# Searching crystals of two elements for a target maximum zone-centre phonon frequency without LO shift

This section describes a search over 15 crystals of two elements. The target is a maximum zone-centre phonon frequency without LO shift of 447 cm⁻¹, with a tolerance of 30 cm⁻¹, and each maximum zone-centre phonon frequency without LO shift is computed with revPBE in VASP 6.6.1, one candidate at a time.

The candidates and their mean nearest-neighbour distance, as known from earlier calculations, are these:

| candidate | mean nearest-neighbour distance (Å) |
|---|---|
| MgB2 (P6/mmm) | 2.0280 |
| AlN (wurtzite) | 1.9094 |
| TiMo (CsCl type) | 2.7545 |
| VIr (P4/mmm) | 2.6859 |
| TaMo (CsCl type) | 2.8061 |
| SiC (wurtzite) | 1.8986 |
| AlRh (WC type) | 2.5654 |
| AlAg (WC type) | 2.8247 |
| Si7Ge (P-4m2) | 2.3870 |
| AlB2 (P6/mmm) | 1.9627 |
| Si5Ge (Imm2) | 2.3844 |
| SiGe (P-3m1) | 2.4263 |
| WMo (CsCl type) | 2.7489 |
| RuGe (CsCl type) | 2.6420 |
| Si2Ge (P3m1) | 2.4063 |

In crystals of two elements, as earlier results show, the maximum zone-centre phonon frequency without LO shift mostly decreases as the mean nearest-neighbour distance becomes larger. This served as our guide in the search.

The search begins with SiC. Its maximum zone-centre phonon frequency without LO shift is 809 cm⁻¹.

The result is above the target. We therefore pick Si5Ge, whose mean nearest-neighbour distance is larger at 2.3844 Å, and obtain 488 cm⁻¹.

A straight-line estimate through the latest two results gives a mean nearest-neighbour distance of about 2.4464 Å. Of the candidates not yet calculated, SiGe lies nearest, at 2.4263 Å, and yields 460 cm⁻¹.

This is the crystal we were looking for, so the search ends here.